Calculations with r2SCAN in GPAW are used to find the pressure at which the band gap of LiCoO2 (R-3m) comes to 1.92 eV, within 0.01 eV. Calculations can be run only at the settings 0, 5, 10 and 15 GPa, so the answer has to be taken from among these values.

At 10 GPa, the first run yields 1.95 eV.
The value is above the target, and a single run does not show which way to go. A second run at 5 GPa gives 1.92 eV.
This is within the tolerance of the target, so the search ends after two runs.